This search looks for the biaxial strain in the (001) plane that brings the volume per atom of Fe3CoNi2 (P4/mmm) to 11.310 Å³, to within 0.010 Å³, using PBE in VASP. Runs are available at -1, 0, +1 and +2 % and at no other settings.

A first calculation at -1 % yields 11.207 Å³. So far the result is too low. Physics offers a guide here: stretching a crystal usually gives it more volume. Following that hint, the next run uses 0 % and yields 11.305 Å³. With that, the target of 11.310 Å³ is met within the tolerance, and two runs turned out to be enough.